The question is which of 9 crystals of space group C2/m that contain arsenic has a Grüneisen parameter of 1.57, within 0.01. The Grüneisen parameter is calculated with PET-OMAD-S in UPET, one candidate at a time.

Earlier calculations supply the shear modulus of the candidates, which the table below collects.

| candidate | shear modulus (GPa) |
|---|---|
| BaMg2SbAs | 27 |
| NbAs2 | 74 |
| Ca6As2PI3 | 20 |
| WAs2 | 81 |
| Mg3As2 | 25 |
| BaSrCd4As4 | 27 |
| BaMg2BiAs | 27 |
| Ca6AsP2I3 | 20 |
| TaAs2 | 84 |

Among crystals of space group C2/m that contain arsenic, a higher shear modulus has mostly come with a smaller Grüneisen parameter in earlier results, which guides the selection.

1. For BaMg2BiAs, the first candidate, the Grüneisen parameter comes out as 1.39.
2. The result is too low, which points to a lower shear modulus. The next candidate is therefore Ca6As2PI3, with a shear modulus of 20 GPa, and it gives 1.60.
3. Since the result is too high, Mg3As2 is taken next, with its higher shear modulus of 25 GPa. It gives 1.56.

The result meets the target of 1.57 within the tolerance, so this is the crystal sought.